This search asks which of 12 crystals that contain molybdenum reaches a maximum zone-centre phonon frequency without LO shift of 148.9 cm⁻¹, within 20.0 cm⁻¹. We use MACE-MPA-0 in MACE and calculate one candidate at a time.

To guide the search, we can use the mean atomic mass of each candidate, which is already known and given in the table.

| candidate | mean atomic mass (u) |
|---|---|
| CoMoSi4 (Cmme) | 44.54 |
| Ca2FeMoBi4 (P-4m2) | 133.48 |
| MoPb2 (P6_422) | 170.12 |
| TaMoN2 (P6_3/mmc) | 76.23 |
| TaNbMo2 (P2/m) | 116.44 |
| HfTi2MoSi4 (Pmm2) | 60.31 |
| Zr3Ru2MoSi3 (Amm2) | 72.89 |
| Re3MoO12 (Im-3m) | 52.91 |
| TiNbMo2 (Imm2) | 83.17 |
| NbCoRuMo (Pmmm) | 87.21 |
| AlGaMo6 (Pm-3) | 84.05 |
| Ba2ZnMoO6 (Fm-3m) | 53.20 |

Our choice was guided by earlier results for crystals that contain molybdenum, which show that those with a higher mean atomic mass mostly have a lower maximum zone-centre phonon frequency without LO shift.

First we calculate CoMoSi4, which gives 378.8 cm⁻¹.

The result is above the target. Following the rule of thumb, we turn to a higher mean atomic mass and try TiNbMo2 (83.17 u), which gives 246.4 cm⁻¹.

If the result changes linearly with the mean atomic mass through the last two points, the target lies at about 111.62 u. We therefore take TaNbMo2, whose mean atomic mass of 116.44 u is the closest left, and get 219.9 cm⁻¹.

That lies above the target, so we move to Ca2FeMoBi4, which has a higher mean atomic mass of 133.48 u. The calculation gives 159.1 cm⁻¹.

This is the crystal we were looking for, so the search ends here after four runs.